# Adjusting pressure to reach a chosen mean nearest-neighbour distance for Co2NiSi6 (P-3m1)

The question is at what pressure the mean nearest-neighbour distance of Co2NiSi6 (P-3m1) reaches 2.2844 Å, to within 0.0020 Å. It is answered by calculations with optB88-vdW in CP2K. For reference, the available settings are 0, 2, 4, 6 and 8 GPa, and no others.

First run at 0 GPa: 2.3102 Å.

Because pressure usually brings the atoms closer together, and the current value is too high, 2 GPa is the setting to try next. It gives 2.3011 Å.

The last two runs, joined by a straight line, point to roughly 5.7 GPa. Running at 6 GPa, the nearest available, gives 2.2849 Å.

This meets the target of 2.2844 Å to within the tolerance, and the search ends.